Among 12 crystals of space group C2/m that contain carbon, the one with a density of states near the Fermi level of 0.43 states/eV per atom, within 0.01 states/eV per atom, is sought. The density of states near the Fermi level is calculated with r2SCAN in GPAW for one candidate at a time.

Values of mean nearest-neighbour distance from earlier calculations are given for each candidate in the following table.

| candidate | mean nearest-neighbour distance (Å) |
|---|---|
| Cr2Mo2C3 | 1.990 |
| Ta3Nb2C5 | 2.224 |
| Hf2TaNbC4 | 2.258 |
| TaNb3C4 | 2.229 |
| ZrVC2 | 2.177 |
| TaNbC2 | 2.215 |
| Ta3NbC4 | 2.229 |
| Ti2Cr2C3 | 1.988 |
| ZrTi2MoC4 | 2.178 |
| Cr2Al2C3 | 1.964 |
| Ti2Ta3C5 | 2.185 |
| Ta2VMoC4 | 2.163 |

For crystals of space group C2/m that contain carbon, it is known from earlier results that a larger mean nearest-neighbour distance is mostly accompanied by a lower density of states near the Fermi level. This trend is used to select the next candidate. The first candidate is Ti2Ta3C5, for which a density of states near the Fermi level of 0.29 states/eV per atom is obtained. A smaller mean nearest-neighbour distance is sought in the next candidate because the last result lies below the target. This leads to Cr2Mo2C3, with 1.990 Å, which gives 0.65 states/eV per atom. A larger mean nearest-neighbour distance is sought in the next candidate because the last result lies above the target. This leads to ZrVC2, with 2.177 Å, which gives 0.43 states/eV per atom. This crystal is therefore accepted as the one looked for, and the search is concluded.